Which of 10 crystals of three elements has an estimated Vickers hardness of 17.6 GPa, to within 0.5 GPa, is determined by calculating one candidate after another with PBEsol in VASP. Earlier calculations provide the mean nearest-neighbour distance of every candidate, as summarised in the table below.

| candidate | structure | mean nearest-neighbour distance (Å) |
|---|---|---|
| Al5As4P | I-4 | 2.417 |
| In2AsP | Pmm2 | 2.581 |
| GeSn2N4 | R3m | 2.015 |
| Al4AsP3 | Amm2 | 2.379 |
| AlGa3Sb4 | P-43m | 2.651 |
| AlIn2Sb3 | Imm2 | 2.720 |
| Al5GaN6 | R3 | 1.895 |
| GaB2P3 | Imm2 | 2.026 |
| GaInN2 | P3m1 | 1.993 |
| Ga4Sb3As | P-43m | 2.554 |

Earlier results for crystals of three elements show that those with a larger mean nearest-neighbour distance mostly have a lower estimated Vickers hardness. This was used to guide the choice of candidates.

1. The first candidate is In2AsP, for which an estimated Vickers hardness of 4.3 GPa is obtained.
2. A crystal with a smaller mean nearest-neighbour distance is required because the result lies below the target. GaInN2, with a mean nearest-neighbour distance of 1.993 Å, is calculated next and gives 10.8 GPa.
3. As the value falls short of the target, a candidate with a smaller mean nearest-neighbour distance is chosen, namely Al5GaN6 (1.895 Å), which yields 17.7 GPa.

Al5GaN6 meets the target with 17.7 GPa, after three runs.